# Selection of a crystal by change in volume per atom among sulfur-doped crystals

The task is to find which of 12 sulfur-doped crystals has a change in volume per atom of -1.9 %, within 0.2 %. The change in volume per atom is calculated for one candidate at a time with MACE-MPA-0 in MACE 0.3.16.

Values of distance to the site's neighbours for each candidate, from earlier calculations, are listed below.

\begin{tabular}{lrrr}
\hline
candidate & crystal structure & defect & mean distance to neighbours (Å) \\
\hline
AlGa3O6 & Cm & S-doped, cell of 30 atoms & 2.1765 \\
AlRuO4 & P2\_1/c & S-doped, cell of 36 atoms & 2.2469 \\
LaClO & P4/nmm & S-doped, cell of 48 atoms & 3.5146 \\
Ti2InN & P6\_3/mmc & S-doped, cell of 32 atoms & 2.2895 \\
Sr2H3I & P-3m1 & S-doped, cell of 24 atoms & 3.6895 \\
Cu2GeSe3 & Imm2 & S-doped, cell of 30 atoms & 2.2784 \\
PbSe & rock salt & S-doped, cell of 32 atoms & 3.0561 \\
Ta2NbN3 & P-6m2 & S-doped, cell of 24 atoms & 2.3564 \\
GaInAs2 & R3m & S-doped, cell of 28 atoms & 2.5890 \\
GaSb & zinc blende & S-doped, cell of 32 atoms & 2.5315 \\
SrI2 & Pnma & S-doped, cell of 24 atoms & 2.8616 \\
ScTaC2 & R-3m & S-doped, cell of 28 atoms & 2.4448 \\
\hline
\end{tabular}

Earlier results show that changes in volume per atom of sulfur-doped crystals mostly fall as their distances to the site's neighbours rise. The choice of candidates follows this. For S-doped AlGa3O6, the first candidate, the calculated change in volume per atom is 4.2 %. Too high. Moving to a larger distance to the site's neighbours, the next run is S-doped Sr2H3I (distance to the site's neighbours 3.6895 Å), with a result of -2.0 %. The crystal therefore matches the target, and no further candidates are needed.